### Step by step: reaching a chosen minimum direct gap in AlGaIn2N4 (P3m1) by changing the biaxial strain in the (0001) plane

Using GLLB-SC in GPAW 26.7.0, we calculate the minimum direct gap of AlGaIn2N4 (P3m1) at several settings of the biaxial strain in the (0001) plane, looking for the one that gives 1.314 eV within 0.007 eV. Before these calculations, the crystal structures had been relaxed with a different method, PBEsol. Runs are available at -1.6, -0.8, 0 and +1.6 % and at no other settings.

We start at -1.6 % and get 1.216 eV. The value from the first run, made at the end of the range, is too low. The remaining settings all lie on one side, so -0.8 % comes next. It yields 1.270 eV. Drawing a straight line through the last two results, we expect the target near -0.15 %. We run at 0 %, the closest setting we can use, and get 1.309 eV. At 0 % we get 1.309 eV, which meets the target. The search needed three runs.